For Ba2ZnBiSb (Ima2), the biaxial strain in the (100) plane is sought at which the density comes to 5.77 g/cm³ (within 0.02 g/cm³). Calculations with PET-OMat-S in UPET were used for this. Runs can only be performed at the following settings: -1.2, 0, +1.2 and +2.4 %.

The first run, at −1.2 %, gives 5.98 g/cm³.

The value so far is too high. Since stretching a crystal usually lowers its density, the next run uses +1.2 %, which gives 5.77 g/cm³.

The target of 5.77 g/cm³ is thus met within tolerance, and the search stops here.